This section seeks, among 9 films with (110) faces that contain arsenic, one whose electron affinity is 4.147 eV within 0.020 eV. Each candidate is calculated in turn with LDA in CP2K.

The table below lists the mean nearest-neighbour distance of each candidate, taken from earlier calculations.

\begin{tabular}{lrrr}
\hline
candidate & crystal structure & film & mean nearest-neighbour distance (Å) \\
\hline
Ga3AsN2(110) & Cmc2\_1 & 10.3 Å & 2.00 \\
ScAsO4(110) & I4\_1/amd & 4.8 Å & 1.76 \\
Zn2Ge2As3P(110) & – & 8 Å, P at the surface & 2.34 \\
BAs(110) & zinc blende & 11.9 Å & 2.02 \\
InAs(110) & zinc blende & 8.6 Å & 2.60 \\
In2SbAs(110) & I-42d & 8.9 Å & 2.65 \\
Zn2Ge2BiAs3(110) & – & 8 Å, Bi at the surface & 2.42 \\
CdGeAs2(110) & I-42d & 16.8 Å & 2.45 \\
Mn2As2O7(110) & C2/m & 10.4 Å & 1.76 \\
\hline
\end{tabular}

As earlier results for films with (110) faces that contain arsenic show, those with a larger mean nearest-neighbour distance tend to have a smaller electron affinity, which serves as a guide in choosing candidates.

1. With CdGeAs2(110) as the first candidate, the result is 4.433 eV.
2. Since the value is too high, a crystal with a larger mean nearest-neighbour distance is chosen next. This is In2SbAs(110), with 2.65 Å, and it gives 4.049 eV.
3. A straight line through the last two results puts the target at a mean nearest-neighbour distance of about 2.60 Å. Of the candidates left, InAs(110) comes nearest at 2.60 Å, and it gives 4.149 eV.

With this result inside the tolerance, the search among crystals ends after three runs.